Candidates from 12 single layers are calculated one by one with PBE+D3 in GPAW until one has an electron affinity of 1.176 eV within 0.100 eV. The table lists the band gap of each candidate from previous calculations.

| candidate | band gap (eV) |
|---|---|
| GaN | 1.89 |
| GaSe | 1.90 |
| GaTe | 1.48 |
| PbI2 | 2.55 |
| BN | 4.67 |
| AlN | 2.90 |
| AlBN2 | 3.32 |
| SnI2 | 2.08 |
| InSe | 1.54 |
| BiSbTe3 | 0.76 |
| GaS | 2.44 |
| Sb2TeSe2 | 0.78 |

Previous results for single layers link a larger band gap mostly to a smaller electron affinity, and the choice is based on this.

1. For the first candidate, GaSe, the electron affinity is 3.924 eV.
2. Too high. The next candidate has a larger band gap: AlBN2, at 3.32 eV, gives 1.966 eV.
3. The value exceeds the target, so BN, with a larger band gap of 4.67 eV, comes next and gives 1.156 eV.

The search therefore ends here, with this crystal as the one sought.